Question: at which biaxial strain in the (0001) plane does the volume per atom of Al6GaSb2As5 (R3m) reach 24.77 Å³, within 0.06 Å³? Answered by calculations with PET-OMat-S in UPET. Runs can be made only at -1.6, -0.8, 0, +0.8 and +1.6 %.

At 0 %, the first run gives 25.42 Å³. The value so far is too high. Since stretching a crystal usually gives it more volume, the next setting is -1.6 %, on the side this indicates. It gives 24.80 Å³. This is close enough to the target, and the search ends here after two runs.